Aim: find which of 11 films that contain oxygen reaches an ionisation energy of 7.624 eV, give or take 0.070 eV. Method rev-vdW-DF2, program VASP 6.6.1, one crystal at a time. I did not relax the structures with the method used for these numbers. They were relaxed with r2SCAN first. From earlier calculations I already have the band gap of each candidate:

```
candidate	crystal structure	film	band gap (eV)
SnSiO4(010)	Cmmm	12.9 Å	1.6
SiGeO4(001)	P2_1/c	9.4 Å	2.7
GeSnO4(010)	Cmmm	6.6 Å	1.4
Zn3SO2(110)	Cmc2_1	15.3 Å	1.6
CaMoO4(001)	I4_1/a	8.5 Å	3.4
Ga2O3(0001)	R-3c	9.0 Å	2.8
Ta2O5(010)	Pmmn	19.5 Å	1.1
CdGeO3(11-20)	R-3c	5.3 Å	1.2
ZnCdO2(11-20)	P3m1	10.1 Å	0.6
ZrHfO4(010)	Pc	5.2 Å	3.9
Sc2O3(100)	C2/m	22.5 Å	3.8
```

In earlier results for films that contain oxygen, band gaps and ionisation energies mostly rise together, a larger band gap with a higher ionisation energy. That guides which candidate I try. I begin with ZnCdO2(11-20) and get 5.891 eV. Too low, so next a crystal with a larger band gap: CaMoO4(001), at 3.4 eV. It gives 7.611 eV. That is the one. I stop here.